Goal: among 14 point defects in crystals that contain silver, find one with a defect formation energy of 1.510 eV, within 0.200 eV. Defect formation energy is calculated one candidate at a time with PBEsol in Quantum ESPRESSO. Earlier calculations supply maximum shift of a host atom for all candidates, listed below.

```
candidate,crystal structure,defect,max. shift of a host atom (Å)
Ag,fcc,"Ag vacancy, cell of 26 atoms",0.030
NaAgBrCl,R3m,"Na-on-Ag antisite, cell of 28 atoms",0.060
AgW3,Cu3Au type,"Ag vacancy, cell of 31 atoms",0.049
MgCdAg2,Heusler,"Mg-on-Cd antisite, cell of 32 atoms",0.033
BaAg5,P6/mmm,"Ag vacancy (8-fold site), cell of 35 atoms",0.050
CrAgS2,R3m,"Ag-on-S antisite (6-fold site), cell of 28 atoms",0.475
VTlAgF6,F-43m,"V vacancy, cell of 35 atoms",0.772
LaAgSO,P4/nmm,"O vacancy, cell of 31 atoms",0.168
Na4Ag4Te2SeS,I4mm,"Na vacancy (next to 4 Ag, 1 Se and 4 Te), cell of 23 atoms",0.083
Ag2O,P4_2/nnm,"O interstitial, +1.5% biaxial strain in the (001) plane, cell of 25 atoms",0.468
InAg3,P-3m1,"Ag vacancy (next to 12 Ag), cell of 35 atoms",0.059
Ag3Au,P-6m2,"Au-on-Ag antisite (next to 12 Ag), cell of 36 atoms",0.004
Ag2F,CdI2 type,"Ag interstitial, cell of 28 atoms",1.545
AgBr,rock salt,"Cu interstitial, cell of 33 atoms",0.206
```

Guide for the selection: in earlier results for point defects in crystals that contain silver, maximum shifts of a host atom and defect formation energies mostly rise together. The first crystal calculated is the Mg-on-Cd antisite in MgCdAg2, with a defect formation energy of -0.241 eV. The result is below target, so the Cu interstitial in AgBr, with a larger maximum shift of a host atom of 0.206 Å, is next. It gives 1.576 eV. Match found after two runs: this is the crystal that was sought.